### LiAlW2O8 (P2): finding the right biaxial strain in the (100) plane for a target volume per atom

Here's the question. At what biaxial strain in the (100) plane does the volume per atom of LiAlW2O8 (P2) reach 10.04 Å³, within 0.02 Å³? We answer it with PET-OMAD-S calculations in UPET. The choices are -2.25, -1.5, -0.75 and 0 %. Those are the only settings we can run.

The first run is at -1.5 %, and it gives 10.07 Å³.

Our value is too high. Because stretching a crystal usually gives it more volume, the next step is -2.25 %. It gives 9.98 Å³. -2.25 % and -1.5 % are neighbours. The target of 10.04 Å³ lies between their results. Neither result is within the tolerance, though. The closest is -1.5 %, with 10.07 Å³. A straight line between the two reaches 10.04 Å³ at about -1.75 %.